We want the biaxial strain in the (001) plane that brings the mean nearest-neighbour distance of Ga3AlAs4 (P-43m) to 2.4690 Å, with a tolerance of 0.0020 Å. To find it, we run calculations with r2SCAN in GPAW 26.7.0 at several settings. Keep in mind that results can be obtained for -1.2, 0, +1.2 and +2.4 % only, so those are the settings we can check.

At 0 %, the first calculation gives 2.4574 Å.

The value so far is too low. Since stretching a crystal usually moves its atoms apart, the next setting should be +1.2 %. It gives 2.4682 Å.

That is within the tolerance of the target, so no further runs are needed.